Exercise: at which biaxial strain in the (001) plane does the mean nearest-neighbour distance of HfO2 (Pca2_1) reach 2.0614 Å, within 0.0010 Å? We answer this with calculations using PBE in SIESTA. The allowed settings are -1.5, 0, +1.5 and +3 %. We cannot run a calculation at any other setting.

The first run is at +3 %. It gives 2.0814 Å. We have a value that is too high. It is known that stretching a crystal usually moves its atoms apart. This points to 0 % as the next setting. That run gives 2.0732 Å. The last step went the right way, but not far enough. So the next run is at -1.5 %, further on. It gives 2.0611 Å. This meets the target of 2.0614 Å within the tolerance. The search took three runs. Between the runs, interpolation puts the exact value of 2.0614 Å at about -1.46 %.